# Selection by formation energy from crystals of space group Cm

Which of 13 crystals of space group Cm has a formation energy of -0.5140 eV/atom, within 0.0400 eV/atom? Formation energy is calculated for one candidate at a time with r2SCAN+rVV10 in the unnamed plane-wave code. The candidates and their known mean atomic mass:

| candidate | mean atomic mass (u) |
|---|---|
| V2W2Te3S5 | 84 |
| Ta2PtP3F3 | 79 |
| AlGa3PN3 | 39 |
| CrW2MoO12 | 44 |
| LaTa2AlS8 | 65 |
| WMoTeSe3 | 107 |
| Sn3Pb3TeSe2S3 | 113 |
| Nb4Te5S3 | 92 |
| Mo4TeS7 | 61 |
| LaScTa2S8 | 67 |
| WMoTe4 | 132 |
| ZnBe3TeSe2S | 51 |
| Sc2Ge2Te4Se | 92 |

Earlier results for crystals of space group Cm show that those with a higher mean atomic mass mostly have a higher formation energy. This guides the choice of candidates. Ta2PtP3F3 is calculated first. Result: -1.3315 eV/atom. Too low. Next candidate with a higher mean atomic mass: WMoTe4 (132 u), result -0.1916 eV/atom. Fitting a straight line to the last two points gives a mean atomic mass of about 117 u. Sn3Pb3TeSe2S3, at 113 u, is the nearest match left. It yields -0.5381 eV/atom. This is the crystal being searched for, and the search ends.